This record addresses the following question: at which pressure does the density of SrTiGa2Pt2 (Imm2) reach 9.689 g/cm³, within 0.010 g/cm³? The answer is determined by calculations with PBEsol in SIESTA. Results exist for the settings 0, 0.5, 1 and 2 GPa only. Intermediate settings were not computed.

Starting at 1 GPa, the value obtained is 9.706 g/cm³. As pressure raises the density, and the value obtained so far was too high, the search continued with 0 GPa. The result was 9.602 g/cm³. As 0 GPa and 1 GPa give values on either side of the target, the next run is at 0.5 GPa, with a result of 9.658 g/cm³. The closest result, 9.706 g/cm³, was obtained with 1 GPa, but it is not within the tolerance. Neither is the result of the neighbouring setting. The two settings, 0.5 GPa and 1 GPa, give values on either side of 9.689 g/cm³, and a linear estimate places the target at approximately 0.82 GPa.